# Minimum direct gap across crystals that contain carbon: searching for a target value

We have 13 crystals that contain carbon and want the one whose minimum direct gap is 3.8 eV, give or take 0.2 eV. Each candidate is calculated separately with LDA in GPAW 26.7.0.

For each candidate, the mean nearest-neighbour distance is known from earlier work. The table lists them.

```json
[
  {"candidate": "Si3SnC4 (P3m1)", "mean nearest-neighbour distance (Å)": 1.8981},
  {"candidate": "SiGe3C4 (P-43m)", "mean nearest-neighbour distance (Å)": 1.9182},
  {"candidate": "CaAl2C2 (P-3m1)", "mean nearest-neighbour distance (Å)": 2.1580},
  {"candidate": "CaCN2 (R-3m)", "mean nearest-neighbour distance (Å)": 1.5220},
  {"candidate": "Si2CO6 (C222)", "mean nearest-neighbour distance (Å)": 1.4749},
  {"candidate": "Y2CN2O2 (P-3m1)", "mean nearest-neighbour distance (Å)": 1.7746},
  {"candidate": "SrAl2C2 (P-3m1)", "mean nearest-neighbour distance (Å)": 2.2103},
  {"candidate": "CO2 (P6_222)", "mean nearest-neighbour distance (Å)": 1.3760},
  {"candidate": "ZrSiC2 (P6_3mc)", "mean nearest-neighbour distance (Å)": 1.9574},
  {"candidate": "MgAl2C2 (P-3m1)", "mean nearest-neighbour distance (Å)": 2.0849},
  {"candidate": "TiSi2C3 (I-4m2)", "mean nearest-neighbour distance (Å)": 1.9035},
  {"candidate": "TiC (zinc blende)", "mean nearest-neighbour distance (Å)": 2.0123},
  {"candidate": "BeAl2C2 (P-3m1)", "mean nearest-neighbour distance (Å)": 2.0085}
]
```

A rule of thumb from earlier work on crystals that contain carbon: where the mean nearest-neighbour distance is larger, the minimum direct gap is mostly smaller. This guides the choice here.

1. The calculation for Si2CO6, the first candidate, gives 5.9 eV.
2. The result is above the target, so I moved to a crystal with a larger mean nearest-neighbour distance, namely Y2CN2O2 (1.7746 Å). That gives 3.8 eV.

So this crystal is the one, found after two runs.